Selection by effective hole mass among crystals that contain sulfur

Among 10 crystals that contain sulfur, the one with an effective hole mass of 0.31 mₑ, within 0.02 mₑ, is sought. Candidates are calculated one after another with TASK, using GPAW. These calculations used structures relaxed in advance with r2SCAN.

The table below lists the band gap of each candidate as obtained in earlier calculations.

```
candidate   structure  band gap (eV)
Cd4Te2SeS          Pm            1.4
LiIrS2          P-3m1            1.7
MgCdSeS          Pmm2            3.3
Mg2Zn2SeS3       Pmm2            4.0
BeCdSeS          Pmm2            3.0
ZnCdSeS          P3m1            2.3
Sc2TeS2          Immm            1.5
Mg2InAgS4       I-42m            3.2
LiMg2InS4       I-42m            4.4
Li2Ga2SeS3         C2            4.4
```

In selecting candidates, use was made of the observation that crystals that contain sulfur with a larger band gap mostly have a larger effective hole mass, according to earlier results.

MgCdSeS is calculated first and gives 0.59 mₑ. This result is too high, so a crystal with a smaller band gap is taken next: LiIrS2, with 1.7 eV. It gives 0.73 mₑ. The calculation for LiIrS2 moved the result away from the target, in contradiction to the rule of thumb. The band gap alone does not decide the outcome, and further candidates are calculated. Since the result is too high, Cd4Te2SeS is chosen next for its smaller band gap of 1.4 eV. Its calculated value is 0.31 mₑ. Its value lies within the tolerance, and it is thus the crystal sought.